Thickness of a film with (110) faces as a means of adjusting the mean nearest-neighbour distance of SiO2 (I-42d)

Calculations with PBE in VASP 6.6.1 were used to find the thickness of a film with (110) faces at which SiO2 (I-42d) has a mean nearest-neighbour distance of 1.6050 Å, within 0.0008 Å. Only the settings 7.1, 8.9, 10.7 and 12.5 Å can be computed.

The first run, at 7.1 Å, gave 1.5889 Å. The search began at an extreme setting. That run gave a value below the target. All remaining candidates therefore lie on one side. The next run, at 10.7 Å, gives 1.6016 Å.

The last change moved toward the target but fell short. A run further on, at 12.5 Å, gave 1.6049 Å. This lies within the tolerance of the target value. No further runs are needed.